Searching crystals of two elements for a target volume per atom

Among 17 crystals of two elements, the workflow searches for one with a volume per atom of 24.68 Å³ within 0.70 Å³. The volume per atom is obtained from PBE calculations in VASP 6.6.1, one candidate at a time. The following table gives the mean atomic mass of every candidate, which is known in advance.

| candidate | structure | mean atomic mass (u) |
|---|---|---|
| NaCr | P4/mmm | 37.5 |
| NaBe4 | P4/mmm | 11.8 |
| La2O | I4_1/amd | 97.9 |
| Al2Si | Cmmm | 27.3 |
| Ca3Cl2 | P4/mmm | 38.2 |
| SiTe3 | Pm-3n | 102.7 |
| Si4Ge | I4_1/a | 37.0 |
| B3As2 | P4mm | 36.5 |
| TaGe2 | P6_222 | 108.7 |
| MoSb | zinc blende | 108.9 |
| SiO2 | Pbcn | 20.0 |
| Bi3P2 | R-3c | 137.8 |
| GaIr | CsCl type | 131.0 |
| B3N2 | P4/mbm | 12.1 |
| Mg3O2 | R32 | 21.0 |
| Si2S | P6_3/mmc | 29.4 |
| LiBe4 | Im-3m | 8.6 |

Among crystals of two elements, a higher mean atomic mass has mostly gone with a larger volume per atom in earlier results. This trend guides the choice of candidates.

For the first candidate, Mg3O2, the calculation gives 21.85 Å³. The last result falls short of the target, so Ca3Cl2 is calculated next, with a higher mean atomic mass of 38.2 u. It gives 35.51 Å³. By a straight line through the two latest results, the target lies near a mean atomic mass of 24.6 u. So next is Al2Si, at 27.3 u: 18.35 Å³. From the last two points, a straight line predicts a mean atomic mass of roughly 31.3 u. The nearest remaining crystal is Si2S, with 29.4 u. It yields 16.29 Å³. The value for Si2S went in the wrong direction, despite what the mean atomic mass suggested. The mean atomic mass alone does not fix the result, so the search carries on. Since the value is too low, a candidate with a higher mean atomic mass is chosen next. This is NaCr, whose mean atomic mass is 37.5 u, and its result is 24.41 Å³. The search is complete after five runs, because this crystal matches the target within the tolerance.